### Selecting from films with (010) faces by electron affinity

This search looks for a crystal with an electron affinity of 4.20 eV, within 0.10 eV, among 13 films with (010) faces. The electron affinity is calculated with PBE in Quantum ESPRESSO, one candidate at a time.

Earlier calculations provide the starting data. The table lists the mean nearest-neighbour distance for each candidate.

| candidate | crystal structure | film | mean nearest-neighbour distance (Å) |
|---|---|---|---|
| TaAlO4(010) | Pbcn | 11.4 Å | 1.85 |
| Sc4AlInN6(010) | Cmmm | 6.7 Å | 2.13 |
| ZnHg2Se2S(010) | Cm | 8.5 Å | 2.44 |
| LaYO3(010) | P2_1/m | 7.6 Å | 2.22 |
| ZrO2(010) | – | 8 Å, Zr at the surface | 2.03 |
| LaTaO4(010) | Cmc2_1 | 22.5 Å | 2.04 |
| MgHf2O5(010) | Cmcm | 10.3 Å | 1.99 |
| TaVO5(010) | P2_1/m | 5.6 Å | 1.78 |
| HfGeO4(010) | Cmmm | 6.7 Å | 1.92 |
| Y2ScNbO7(010) | Cm | 9.6 Å | 1.96 |
| Ti2N2O(010) | Cc | 5.2 Å | 1.88 |
| LiBC5(010) | Amm2 | 11.5 Å | 1.53 |
| MgZn4CdO6(010) | Cm | 5.0 Å | 1.93 |

Among films with (010) faces, a larger mean nearest-neighbour distance mostly goes with a smaller electron affinity. The search uses this to choose the next candidate.

LiBC5(010) is calculated first. It gives 4.94 eV.

The value exceeds the target. A crystal with a larger mean nearest-neighbour distance is chosen next: TaVO5(010), at 1.78 Å. It gives 4.87 eV.

This result is too high. The next candidate therefore has a larger mean nearest-neighbour distance. It is Ti2N2O(010), with a mean nearest-neighbour distance of 1.88 Å. Its result is 4.23 eV.

The sought crystal has been found. No further candidates are checked.